## Biaxial strain in the (0001) plane needed to reach a target band gap in Se (P3_221)

We look for the biaxial strain in the (0001) plane at which the band gap of Se (P3_221) equals 0.51 eV, allowing a tolerance of 0.02 eV. The answer comes from calculations with r2SCAN+D3(BJ) in GPAW. Before these calculations, the structures had been relaxed with another method, PBE+D3(BJ). Calculations are available only at the following settings: -1.6, -0.8, 0, +0.8 and +1.6 %.

Run one is made at 0 %. It gives 0.66 eV.

That lies too high. To learn which way the value moves, a second run is made at -1.6 %. It gives 0.51 eV.

This is close enough to 0.51 eV to stop, after two runs in total.